## Exercise: adjusting the pressure to set the lattice parameter a of ZnSe (zinc blende)

At what pressure does the lattice parameter a of ZnSe (zinc blende) reach 5.533 Å, to within 0.004 Å? We answer this with calculations using LDA in GPAW. The runs are restricted to 0, 1, 2 and 4 GPa, and no other settings can be used.

At 0 GPa, the first calculation gives 5.556 Å. The current value is too high, and pressure usually shortens the lattice parameters. This points towards 2 GPa, where the result is 5.509 Å. A linear estimate from the last two runs puts the target at about 1.0 GPa. The nearest setting we can use is 1 GPa, giving 5.532 Å. This is within the tolerance, so the search stops here.